**Adjusting biaxial strain in the (110) plane to set the volume per atom of BaZrO3 (cubic perovskite)**

For BaZrO3 (cubic perovskite), the biaxial strain in the (110) plane giving a volume per atom of 14.95 Å³, within 0.03 Å³, was sought. The runs used rigid-ion Morse in LAMMPS 22 Jul 2025. Runs were available for -1, 0, +1 and +2 %, and only for these.

At 0 %, the starting point, the result was 14.78 Å³.

It is known that stretching a crystal usually gives it more volume. With the value too low, +1 % was chosen next and gave 14.97 Å³.

The search ended here, since the result was within the tolerance.

By interpolating between the runs, the setting for exactly 14.95 Å³ was estimated at about +0.89 %.